The goal is a volume per atom of 17.228 Å³ for V2WMoS8 (Pmm2), give or take 0.030 Å³. The question is what biaxial strain in the (010) plane gets there. We use PBE+D3(BJ) calculations in VASP to find out. Runs were possible at a fixed set of settings only. These were -0.75, 0, +0.75 and +1.5 %.

At −0.75 %, the calculation gives 16.617 Å³. It is known that stretching a crystal usually gives it more volume. With the value too low, the search turns to 0 %. The result there is 16.829 Å³. Draw a straight line through the last two points. It reaches the target near +1.41 %. At +1.5 %, the nearest option, the result is 17.215 Å³. The target is reached, and the search ends after three runs.